# Selecting one of the single layers by its electron affinity

I looked for a crystal among 12 single layers with an electron affinity of 4.26 eV, within 0.10 eV, calculating the electron affinity for one candidate at a time with PBE0@PBE in GPAW. Before these calculations, I relaxed all structures with PBE. From earlier calculations, I have the following values of band gap for the candidates.

| candidate | band gap (eV) |
|---|---|
| ZnGeI6 | 1.8 |
| Al3Se2S | 3.4 |
| BiSb3Te6 | 1.7 |
| WO2 | 2.8 |
| Hf3TeSe5 | 1.9 |
| Sn2SeS3 | 2.7 |
| Bi2TeSe2 | 2.2 |
| BiSbTeSe2 | 1.9 |
| MgSnO2 | 3.7 |
| CaBr2 | 7.3 |
| Ge6Te5S | 2.0 |
| GaInSe2 | 3.0 |

I picked the next candidate using a trend seen in earlier results for single layers, where those with a larger band gap mostly have a smaller electron affinity.

Starting with Bi2TeSe2, I obtain 4.44 eV. Because this is too high, I picked Sn2SeS3 next, with a larger band gap (2.7 eV). The calculation yields 4.75 eV. The result of Sn2SeS3 departs from the expected trend and moves away from the target, so more than the band gap is involved. The search went on. To bring the result down, I turned to Al3Se2S, which has a larger band gap of 3.4 eV. Its result is 3.39 eV. The last two results, joined by a straight line, point to a band gap of about 3.0 eV. Among those left, GaInSe2 is closest, at 3.0 eV. It yields 3.71 eV. The value is below the target. Moving to a smaller band gap, I calculated WO2, whose band gap is 2.8 eV, and found 4.33 eV. This crystal is therefore the one I was looking for.